We want to find the strain along [010] under uniaxial stress at which AlGa2N3 (Imm2) has a volume per atom of 11.281 Å³, give or take 0.008 Å³. To do so, we run calculations with PBEsol in SIESTA. Only the following settings can be computed: -1, 0, +1 and +2 %.

At 0 %, the starting point, the result is 11.176 Å³. It is known that stretching a crystal usually gives it more volume. Because the result obtained so far is too low, the next run uses +1 %, and it yields 11.229 Å³. If the result changed in a straight line, the target would lie at about +2.0 %. The run at +2 %, the nearest available setting, gives 11.280 Å³. This result is within the tolerance, which brings the search to an end.